Data for K2S (antifluorite): pressure against isotropic strain

The isotropic strain at which the pressure of K2S (antifluorite) comes to −1.39 GPa, within 0.20 GPa, is sought. Calculations were performed with PBEsol in the unnamed plane-wave code. No settings other than -3, -2.5, -2, -1, -0.5, +0.5, +1 and +3 % were considered in the calculations.

First, a run at −1 % is performed, giving 0.65 GPa. The next run used +0.5 %, which gave −0.28 GPa. This setting was chosen on the side indicated by physics, since compressing the lattice raises the pressure and the preceding value was too high. The last two runs, joined by a straight line, place the target at about +2.29 %. At +3 %, the nearest setting available, −1.45 GPa is obtained. This value lies within the tolerance, so the search was concluded after three runs.